We sought the biaxial strain in the (001) plane at which the volume per atom of LiInO2 (I4_1/amd) reaches 11.034 Å³ to within 0.010 Å³, using PET-OMAD-S calculations in UPET. Runs are available at -1.2, 0, +1.2 and +2.4 % and at no other settings.

The search started at 0 %, where the value obtained was 10.947 Å³.

The next setting, +1.2 %, was selected on physical grounds: the value so far was too low, and stretching a crystal usually gives it more volume. This run gave 11.031 Å³.

With 11.031 Å³ at +1.2 %, the target was met. In total, two runs were required.